Task: find the pressure that brings the lattice parameter a of ThRh2 (P6_3/mmc) to 4.690 Å (tolerance 0.002 Å). Method: r2SCAN, program: the unnamed code. The calculations are restricted to the settings 0, 1.5, 3, 4.5 and 6 GPa.

Starting at 0 GPa gives 4.704 Å. The last result is too high, and pressure usually shortens the lattice parameters. Accordingly, 3 GPa is tried next. It yields 4.678 Å. From the last two runs, a straight line puts the target near 1.6 GPa. Taking the closest setting, 1.5 GPa, gives 4.691 Å. This meets the target 4.690 Å within the tolerance. The search ends, having taken three runs.